# Finding a target elastic constant C11 among crystals that contain oxygen

Among 14 crystals that contain oxygen, one with an elastic constant C11 of 267.89 GPa, within 7.00 GPa, is sought. Calculations use SevenNet-l3i5 in SevenNet, for one candidate at a time. The table below gives the volume per atom of every candidate. These values come from earlier calculations.

| candidate | structure | volume per atom (Å³) |
|---|---|---|
| In2GeSnO6 | R3 | 13.253 |
| Ba2SrNb3O9 | P-3m1 | 14.131 |
| SnSb2O6 | R3 | 15.631 |
| ZrHfGe2O8 | I-4m2 | 12.005 |
| Zn2AlInO5 | P6_3/mmc | 11.845 |
| TiVPb2O6 | P4/mmm | 12.352 |
| MgHgGeSnO6 | R3 | 11.916 |
| AlGaIn2O4 | P-3m1 | 12.773 |
| K2LiOs2O6 | R-3 | 14.117 |
| CdO | zinc blende | 17.133 |
| Ba2HfCrO6 | P4/mmm | 13.891 |
| TiO2 | P6_222 | 20.210 |
| Zn4AlInO7 | P6_3/mmc | 12.021 |
| BaSrTaInO6 | F-43m | 14.455 |

For crystals that contain oxygen, a larger volume per atom mostly goes with a lower elastic constant C11. The search uses this trend to pick candidates. First comes Zn4AlInO7. Its result is 210.70 GPa. Since the result is too low, MgHgGeSnO6 comes next. Its volume per atom of 11.916 Å³ is smaller. The calculation gives 265.62 GPa. This is the crystal that was sought.